We searched for the biaxial strain in the (0001) plane that brings the elastic constant C13 of InAlN2 (R-3m) to 81 GPa within 1 GPa, using PBEsol in Quantum ESPRESSO 7.5. The possible settings are -1, 0, +1 and +2 %, and no others.

A first calculation at 0 % yields 93 GPa. This exceeds the target, but a single run cannot show the direction. At +1 %, the second run yields 87 GPa.

A straight line through the last two runs reaches the target near +2.0 %. The nearest available setting, +2 %, gives 81 GPa. That is within tolerance, so no further run is needed. The search took three runs.